# Finding the share of Te replaced by Se that gives Mo4Te5S3 (Pm) a prescribed formation energy

The formation energy of Mo4Te5S3 (Pm) is to be brought to -0.608 eV/atom, with a tolerance of 0.020 eV/atom, by varying the share of Te replaced by Se. All values are obtained from LDA calculations in SIESTA 5.4.2. The settings at which a calculation may be performed are restricted to 0, 20, 60, 80 and 100 %.

A starting value of -0.789 eV/atom is obtained at 80 %. This is too low, and from a single run the direction of the next step cannot be known. A second run is therefore made at 20 %, giving -0.595 eV/atom. The required value, -0.608 eV/atom, is reproduced within the tolerance, and the search is concluded. From interpolation between the runs, the setting for exactly -0.608 eV/atom is estimated to be about 24.0 %.